## Finding the biaxial strain in the (0001) plane that gives PdTe2 (CdI2 type) the wanted phonon-limited resistivity at 300 K

We look for the biaxial strain in the (0001) plane that brings the phonon-limited resistivity at 300 K of PdTe2 (CdI2 type) to 21.08 μΩ cm, to within 0.20 μΩ cm, calculating with PBEsol in the unnamed code. Only the settings 0, +1, +2 and +3 % were available for the calculations.

Starting with 0 %, we get 17.86 μΩ cm.

Because the starting setting was already at the edge of the range, a result that is too low leaves the search with only one direction to move in. Trying +2 % next gives 19.43 μΩ cm.

Still short of the target after a step in the right direction, we move on to +3 % and get 21.02 μΩ cm.

That is close enough to the target of 21.08 μΩ cm, and the search stops after three runs.